The maximum zone-centre phonon frequency without LO shift across crystals that contain sodium and the search for a match

Using PBE in VASP 6.6.1, we went through 11 crystals that contain sodium one candidate at a time, looking for one with a maximum zone-centre phonon frequency without LO shift of 230 cm⁻¹, within 30 cm⁻¹.

Earlier calculations give the bulk modulus for every candidate, as summarised in the following table.

```json
[
  {"candidate": "NaF (rock salt)", "bulk modulus (GPa)": 46.0},
  {"candidate": "KNaNbSbO6 (F-43m)", "bulk modulus (GPa)": 167.4},
  {"candidate": "Na3CuBr4 (P-43m)", "bulk modulus (GPa)": 18.2},
  {"candidate": "NaLiTa2O6 (P4/mmm)", "bulk modulus (GPa)": 196.3},
  {"candidate": "NaLaSbI (P4/mmm)", "bulk modulus (GPa)": 33.3},
  {"candidate": "NaMgSb (P4/nmm)", "bulk modulus (GPa)": 27.3},
  {"candidate": "NaLiSe (half-Heusler)", "bulk modulus (GPa)": 27.8},
  {"candidate": "NaLaZr2O6 (P4/mmm)", "bulk modulus (GPa)": 157.1},
  {"candidate": "Na6BiAs (P-6m2)", "bulk modulus (GPa)": 19.5},
  {"candidate": "Na6BiSb (P-6m2)", "bulk modulus (GPa)": 17.9},
  {"candidate": "NaBeAs (half-Heusler)", "bulk modulus (GPa)": 56.3}
]
```

For crystals that contain sodium, earlier results indicate that the maximum zone-centre phonon frequency without LO shift is mostly higher where the bulk modulus is higher. We rely on this when choosing candidates.

1. For NaLaZr2O6, the first candidate, we obtain 745 cm⁻¹.
2. Since the value is too high, the next candidate should have a lower bulk modulus. We chose NaLaSbI, with 33.3 GPa, and found 116 cm⁻¹.
3. From a linear estimate based on the last two results, the target corresponds to a bulk modulus near 55.7 GPa. The closest remaining candidate is NaBeAs (56.3 GPa), which yields 426 cm⁻¹.
4. A straight line through the last two results puts the target at a bulk modulus of about 41.8 GPa. Of the candidates left, NaF comes nearest, with 46.0 GPa, and it gives 229 cm⁻¹.

This is within the tolerance of the target value, so this crystal is the one we were looking for, found after four runs.